The aim here is a volume per atom of 20.80 Å³ for Si7Ge (Amm2), to within 0.01 Å³, by adjusting the strain along [001] under uniaxial stress. Each trial is a calculation with CHGNet 0.3.0 in the chgnet package. Only the following settings can be computed: -0.5, 0, +0.5 and +1 %.

Starting at 0 %, the calculation returns 20.84 Å³. With the current result too high, physics offers a clear hint: stretching a crystal usually gives it more volume. Following that hint, the search moves to −0.5 %, which gives 20.80 Å³. The target of 20.80 Å³ has now been reached closely enough, and the search finishes after two runs.